This workflow searches for the strain along [001] under uniaxial stress that brings the volume per atom of HfMo3N4 (C2/m) to 10.30 Å³ (tolerance 0.01 Å³). Each run is an r2SCAN calculation in VASP. Calculations can be carried out only at -3, -2, -1 and 0 %, so any answer is restricted to these settings.

We start at 0 %, which gives 10.47 Å³. At this point the result is too high. It is known that stretching a crystal usually gives it more volume, so the search moves to −2 %, obtaining 10.36 Å³. A straight line through the last two runs reaches the target at about −3.1 %. The nearest available setting is −3 %, which gives 10.30 Å³. As this falls within the tolerance, the search is complete after three runs.

The following table records each of the runs in turn, from first to last.

| strain (%) | volume per atom (Å³) |
|---|---|
| 0 | 10.47 |
| −2 | 10.36 |
| −3 | 10.30 |